## Tuning the mean nearest-neighbour distance of MgZn3Te4 (Amm2) by biaxial strain in the (001) plane

Calculations with PBEsol in Quantum ESPRESSO 7.5 are used to find the biaxial strain in the (001) plane at which MgZn3Te4 (Amm2) attains a mean nearest-neighbour distance of 2.6589 Å, to within 0.0008 Å. Calculations are available only at the settings -0.75, 0, +0.75 and +1.5 %.

The search begins at 0 %, where the result is 2.6477 Å. It is known that stretching a crystal usually moves its atoms apart. As the result so far is too low, the search moves to +0.75 %, where the value is 2.6532 Å. Following a straight line through the two latest results leads to about +1.53 %. The nearest setting, +1.5 %, produces 2.6586 Å. The target of 2.6589 Å is thereby met within the tolerance, and the search ends after three runs.